# Protocol: selecting one of the crystals that contain nitrogen by its band gap

Aim: a crystal among 10 crystals that contain nitrogen with a band gap of 0.474 eV, within 0.100 eV. Method: LAK in VASP, one candidate at a time. For the structures, I used those obtained earlier by relaxation with PBE.

The mean atomic mass is already known for each candidate:

```
candidate  structure  mean atomic mass (u)
YGa3N4         P-6m2                 44.26
Al4SbAs2N         Pm                 49.19
AlN         wurtzite                 20.49
Cs2Zn3SN2     P6/mmm                 65.25
YSc4Al2N7        R3m                 30.05
HfTa3N4       P4/mmm                 97.17
YScN2       I4_1/amd                 40.47
Ti2Ta2CN        Cmmm                 80.61
MgHfN2         I-42d                 57.70
Nb2VN3          Immm                 46.46
```

Earlier results for crystals that contain nitrogen show that those with a higher mean atomic mass mostly have a smaller band gap. I use this to guide the choice of the next candidate.

Run 1: MgHfN2, with a band gap of 3.202 eV.

With the result above the target, I go to a higher mean atomic mass and calculate HfTa3N4 (97.17 u). It gives 0.000 eV.

The value is below the target. I move to Ti2Ta2CN, whose mean atomic mass is lower (80.61 u), and obtain 0.000 eV.

With the result below the target, I go to a lower mean atomic mass and calculate Cs2Zn3SN2 (65.25 u). It gives 0.483 eV.

With this crystal the target is met, and I end the search after four runs.